Selection of a crystal with a target maximum zone-centre phonon frequency without LO shift from crystals of three elements

Calculations with vdW-DF in SIESTA 5.4.2 are used to identify which of 16 crystals of three elements has a maximum zone-centre phonon frequency without LO shift of 173.87 cm⁻¹, within 30.00 cm⁻¹. The candidates are treated one at a time.

The table below gives, for each candidate, the volume per atom from earlier calculations.

| candidate | volume per atom (Å³) |
|---|---|
| ZnSiN2 (R3m) | 11.2 |
| ZrSiS (P4/nmm) | 17.9 |
| Ba3WS6 (Fm-3m) | 30.6 |
| LiMgH2 (P4/mmm) | 12.4 |
| WMoO6 (P4mm) | 14.9 |
| TaCdO3 (cubic perovskite) | 13.3 |
| TaHgO3 (cubic perovskite) | 13.4 |
| W3MoO12 (Pmmm) | 14.2 |
| GaInN2 (P3m1) | 14.7 |
| SrHfO3 (I4/mcm) | 14.3 |
| SrTiO3 (cubic perovskite) | 12.6 |
| LiLaAg (P-6m2) | 26.1 |
| LaNiAg (P-6m2) | 23.6 |
| MgTaO3 (cubic perovskite) | 13.0 |
| LaZnAg (P-6m2) | 25.3 |
| SrTiO3 (I4/mcm) | 12.6 |

In earlier results for crystals of three elements, the volume per atom and the maximum zone-centre phonon frequency without LO shift mostly move in opposite directions: a larger volume per atom goes with a lower maximum zone-centre phonon frequency without LO shift. This is used to select candidates.

Starting with SrTiO3 (cubic perovskite), the calculation gives a maximum zone-centre phonon frequency without LO shift of 493.81 cm⁻¹. This is too high, so a crystal with a larger volume per atom is taken next: ZrSiS, whose volume per atom is 17.9 Å³. It gives 332.01 cm⁻¹. A straight line through the last two results puts the target at a volume per atom of about 23.1 Å³. Of the remaining candidates, LaNiAg comes nearest (23.6 Å³), and it gives 180.01 cm⁻¹. This identifies the crystal sought, after three runs.